Finding the biaxial strain in the (0001) plane that gives K3P (P6_3/mmc) a chosen volume per atom

We look for the biaxial strain in the (0001) plane that brings the volume per atom of K3P (P6_3/mmc) to 36.0 Å³ within 0.1 Å³, calculating with r2SCAN in GPAW. Calculations are available only at the following settings: 0, +1.2, +2.4 and +3.6 %.

A first calculation at +3.6 % returns 36.7 Å³. So far the result is too high. It is known that stretching a crystal usually gives it more volume. The search therefore continues with +2.4 %, and the calculation returns 36.0 Å³. That is within the tolerance, and no further run is needed.